# Dependence of the density of Zr3N2 (R-3c) on the biaxial strain in the (10-10) plane

The question here is which biaxial strain in the (10-10) plane gives Zr3N2 (R-3c) a density of 7.094 g/cm³, within 0.007 g/cm³. It is answered by a series of PBEsol calculations in VASP. Calculations are available only at the settings -1.5, -1, -0.5 and 0 %.

The initial run is made at −0.5 % and gives 7.142 g/cm³. At this stage the value was too high. It is known that stretching a crystal usually lowers its density. The search therefore turned to 0 %, and the result was 7.095 g/cm³. Since this value is within the tolerance of the target value, no further runs are needed.